### Which of the crystals of four elements meets a minimum optical phonon frequency target

Target minimum optical phonon frequency 79.30 cm⁻¹, tolerance 4.00 cm⁻¹, among 10 crystals of four elements. Calculations one candidate at a time, PET-OMat-S in UPET.

Earlier calculations give the following bulk modulus for the candidates.

| candidate | structure | bulk modulus (GPa) |
|---|---|---|
| TiPtRuW | P4mm | 208.48 |
| HfTiTa2O8 | Cmm2 | 206.77 |
| AlGa4SbAs4 | Imm2 | 57.46 |
| ZrHfTi2Re8 | P3m1 | 255.47 |
| ScAl2GaN4 | Pm | 166.97 |
| Co3NiSi3Ge | R3 | 190.45 |
| Mg2ZnCdS4 | P3m1 | 56.80 |
| FeNiPdPt | R3m | 184.47 |
| Ti4PdPt3Si8 | Pm | 130.17 |
| MgZn3CdSe5 | Imm2 | 50.66 |

Earlier results for crystals of four elements show that a higher bulk modulus mostly goes with a higher minimum optical phonon frequency. This guides the choice of the next candidate. Starting with ScAl2GaN4, the minimum optical phonon frequency comes out as 147.33 cm⁻¹. Since the value is above the target, MgZn3CdSe5 follows, with its lower bulk modulus of 50.66 GPa. It gives 40.66 cm⁻¹. Being below the target, this result points to a crystal with a higher bulk modulus. Ti4PdPt3Si8, whose bulk modulus is 130.17 GPa, gives 56.26 cm⁻¹. End of search, three runs in total. By the results and the rule used to choose candidates, the bulk modulus sought lies between 130.17 GPa and 166.97 GPa. No untried candidate has a bulk modulus in this window. Closest: Ti4PdPt3Si8, with 56.26 cm⁻¹.